Finding the pressure that gives SrTiO3 (cubic perovskite) a chosen mean nearest-neighbour distance

For SrTiO3 (cubic perovskite), the mean nearest-neighbour distance should reach 2.0723 Å, within 0.0030 Å. The task is to find the pressure at which this happens. Each run is a PET-OMAD-S calculation in UPET. Results can be computed for 0, 5, 10 and 20 GPa, but not for any other setting.

The search begins at 5 GPa. Here the result is 2.0872 Å.

So far the result is too high. Since pressure usually brings the atoms closer together, the next setting should be 10 GPa. The run with 10 GPa gives 2.0706 Å. This is within the tolerance. The search is complete.